Finding the pressure that gives BaSrZr2O6 (Fm-3m) a target band gap

Find the pressure for which the band gap of BaSrZr2O6 (Fm-3m) is 3.37 eV, to within 0.01 eV. The band gap comes from vdW-DF calculations in SIESTA. The geometries come from an earlier relaxation with PBEsol, not from the method used for the values. The available settings are 0, 4, 8 and 16 GPa. There are no runs at any other setting.

The first run is at 16 GPa and gives 3.50 eV.

We started at one end of the settings and landed too high. So the search continues on the only side left, with 8 GPa, giving 3.42 eV.

On a straight line through the last two results, the target sits at about 3.0 GPa. At 4 GPa, the nearest setting, we get 3.37 eV.

That is close enough to 3.37 eV, within the tolerance, so the search ends after three runs.